Using SIESTA at the LDA level, we searched for the share of Ga replaced by Al giving GaInN2 (Pm) a band gap of 1.04 eV, within 0.03 eV. Only 0, 25, 50, 75 and 100 % can be used as settings for the runs.

The first run, at 0 %, gives 0.53 eV.

The opening run used the end setting and fell short. Only one side of the range is left to try, so the next run uses 25 %, giving 0.75 eV.

Drawing a straight line through the last two results suggests about 58 %. The nearest setting we can use is 50 %, giving 0.92 eV.

The last two points, joined by a straight line, meet the target at about 68 %. We used 75 %, the nearest setting, which gives 1.05 eV.

That meets the tolerance, and the search finishes after four runs.